I looked for a crystal with an effective electron mass of 0.16 mₑ, within 0.03 mₑ, among 12 crystals of four elements, working through them one at a time with r2SCAN+D3(BJ) in the unnamed code. Before these calculations, the structures were relaxed with r2SCAN.

The following table gives the minimum direct gap of all the candidates, as found in earlier calculations.

| candidate | structure | minimum direct gap (eV) |
|---|---|---|
| YSc5In2N8 | R3m | 1.67 |
| LuYAl2O6 | Imm2 | 5.13 |
| Y2ScAg3O6 | C2/m | 2.79 |
| ZrHfGe2O8 | C2/m | 2.67 |
| KScZr2O6 | Amm2 | 4.23 |
| AlGa3P2N2 | Cm | 0.83 |
| NbGa2SbO8 | Cm | 3.44 |
| Ga2In4As3P3 | Cm | 0.63 |
| NbIn2SbO8 | Cm | 2.79 |
| NbAl2SbO8 | Cm | 3.97 |
| Zn2BeSe2S | P3m1 | 2.53 |
| YAl2InO6 | Cm | 3.45 |

Earlier results for crystals of four elements show that those with a larger minimum direct gap mostly have a larger effective electron mass, and I used this to guide the choice.

For Y2ScAg3O6, the first one I calculated, the result was 0.61 mₑ.

To bring the value down, the next candidate needed a smaller minimum direct gap, so I took YSc5In2N8 (1.67 eV), which gave 0.49 mₑ.

Being too high, the result pointed to a crystal with a smaller minimum direct gap. That was Ga2In4As3P3, at 0.63 eV, with a result of 0.05 mₑ.

The last two results, joined by a straight line, point to a minimum direct gap of about 0.89 eV. Among the remaining crystals AlGa3P2N2 is closest, with 0.83 eV, and it gave 0.17 mₑ.

That makes this crystal the one being looked for, and the search stops here.